## Biaxial strain in the (001) plane and the in-plane stress of GaSb (zinc blende)

Target: an in-plane stress of 0.88 GPa ± 0.20 GPa for GaSb (zinc blende). Setting varied: biaxial strain in the (001) plane. Method: PBE+D3 in VASP. Runs are available only at -2.4, -1.2, +1.2 and +2.4 %.

A first calculation at −1.2 % yields −1.00 GPa. The current value is too low, and more stretching needs more tensile stress. This points to +2.4 % as the next setting. It gives 1.76 GPa.

A straight line through the last two runs reaches the target at about +1.3 %. The nearest available setting, +1.2 %, gives 0.90 GPa. The value falls inside the tolerance, and the search ends here.